Among 14 crystals of space group Pm-3m that contain fluorine, we seek one whose Young's modulus is 24 GPa, within 2 GPa. Calculations with PET-OMAD-S in UPET check the candidates one at a time.

For each candidate, the mean nearest-neighbour distance comes from earlier calculations. They are listed here.

```
candidate  mean nearest-neighbour distance (Å)
K4BrF3                                  2.9042
Cs3RbF4                                 2.9386
RbK3F4                                  2.7002
KNa3F4                                  2.4404
Na4Br3F                                 2.8693
CdPb3F8                                 2.4234
K4H3F                                   2.7534
Na4IF3                                  2.7125
Cs3KF4                                  2.9167
Ba3CdF8                                 2.4798
Rb4IF3                                  3.1888
Cs4ClF3                                 3.1469
Na4HF3                                  2.3363
Na4H3F                                  2.3731
```

The choice follows a trend seen in earlier results for crystals of space group Pm-3m that contain fluorine. In these crystals, the Young's modulus mostly falls as the mean nearest-neighbour distance rises. A larger mean nearest-neighbour distance usually means a lower Young's modulus.

The search begins with Na4Br3F. The calculation gives 36 GPa.

Too high. Cs4ClF3 has a larger mean nearest-neighbour distance, namely 3.1469 Å, so it comes next. It gives 25 GPa.

That matches the target of 24 GPa. The search ends here, after two runs.